Among 11 crystals of space group R-3m that contain oxygen, which one reaches a band gap of 2.8 eV within 0.1 eV? HSE06 calculations in VASP 6.6.1 test one candidate at a time. Structural relaxation preceded these calculations and used PBE. The table lists the known mean atomic mass of every candidate.

```
candidate   mean atomic mass (u)
Cs2Sc2SO3                   54.5
LiCoO2                      24.5
InCuO2                      52.6
Li2TaCo3O8                  35.7
Cu3AgO2                     55.1
Cs2Al2SO3                   50.0
Li2NbCo3O8                  29.4
K2Sn2O3                     51.9
Cs2O                        93.9
AlAgO2                      41.7
Li2Co3SbO8                  31.5
```

For crystals of space group R-3m that contain oxygen, earlier results link a higher mean atomic mass to a smaller band gap in most cases. The choice of the next candidate follows this trend.

The calculation for Li2TaCo3O8 comes first and yields 3.9 eV. To lower the result, a crystal with a higher mean atomic mass is taken: InCuO2 (52.6 u). Its result is 1.5 eV. A linear estimate from the last two results points to a mean atomic mass of about 43.4 u. The closest remaining candidate is AlAgO2, at 41.7 u, which gives 2.8 eV. This is the crystal that was looked for, and the search stops here.